# Choosing among crystals that contain strontium by transverse speed of sound

We search 12 crystals that contain strontium for a transverse speed of sound of 2.419 km/s, with a tolerance of 0.040 km/s, calculating one candidate at a time with PET-MAD-S 1.6 in UPET. The table below lists the mean nearest-neighbour distance of every candidate, taken from earlier calculations.

```
candidate      structure  mean nearest-neighbour distance (Å)
SrLi4Se2Br2       P4/mmm                                2.633
Sr2Ag2BiAs         P-6m2                                2.954
SrBi3         Cu3Au type                                3.569
CsRbSr2Cl6          Amm2                                2.987
Sr3CdF8             C2/m                                2.412
BaSrGa8             C2/m                                2.750
BaSrSi4             P2/m                                2.685
SrCa3Zn2As4         Amm2                                2.552
BaSrCl4           P4/mmm                                3.072
BaSrBi            I4/mmm                                3.455
SrPt2        cubic Laves                                2.925
Sr3SbN             Pm-3m                                2.803
```

Previous work on crystals that contain strontium shows that a larger mean nearest-neighbour distance mostly comes with a lower transverse speed of sound, which gives us a sensible order in which to try the candidates. We start with CsRbSr2Cl6. Its transverse speed of sound is calculated to be 1.708 km/s. The value lies below the target, and the next choice is therefore SrCa3Zn2As4, with a smaller mean nearest-neighbour distance of 2.552 Å. Its result is 1.966 km/s. This is too low, so the next candidate should have a smaller mean nearest-neighbour distance: Sr3CdF8, with 2.412 Å. It gives 2.444 km/s. The result for Sr3CdF8, 2.444 km/s, is close enough to 2.419 km/s, and the search ends after three runs.